Among 11 crystals that contain aluminium, I look for a band gap of 2.80 eV within 0.10 eV. Each candidate is calculated in turn with r2SCAN in Quantum ESPRESSO 7.5. For the crystal structures, I relied on a prior relaxation performed with PBE+D3(BJ). Each candidate's mean atomic mass is known in advance, as listed in the following table.

```json
[
  {"candidate": "AlB3PN3", "structure": "Pmm2", "mean atomic mass (u)": 16.6},
  {"candidate": "AlB3P4", "structure": "C2/m", "mean atomic mass (u)": 22.9},
  {"candidate": "AlBP2", "structure": "P-3m1", "mean atomic mass (u)": 24.9},
  {"candidate": "AlB7N8", "structure": "Amm2", "mean atomic mass (u)": 13.4},
  {"candidate": "AlB5N6", "structure": "P-6m2", "mean atomic mass (u)": 13.8},
  {"candidate": "AlB3P4", "structure": "Pmm2", "mean atomic mass (u)": 22.9},
  {"candidate": "AlBPN", "structure": "P-6m2", "mean atomic mass (u)": 20.7},
  {"candidate": "AlBP2", "structure": "P3m1", "mean atomic mass (u)": 24.9},
  {"candidate": "AlB5P6", "structure": "P-62m", "mean atomic mass (u)": 22.2},
  {"candidate": "AlPN2", "structure": "P-6m2", "mean atomic mass (u)": 21.5},
  {"candidate": "AlB3N4", "structure": "Pmm2", "mean atomic mass (u)": 14.4}
]
```

For crystals that contain aluminium, earlier results indicate that the band gap is mostly smaller where the mean atomic mass is higher. This guides my choice.

1. A first calculation for AlB3PN3 yields 1.67 eV.
2. Too low. A crystal with a lower mean atomic mass comes next, namely AlB7N8 at 13.4 u, which gives 2.82 eV.

The value agrees with 2.80 eV within the tolerance, so this crystal is the answer to the search.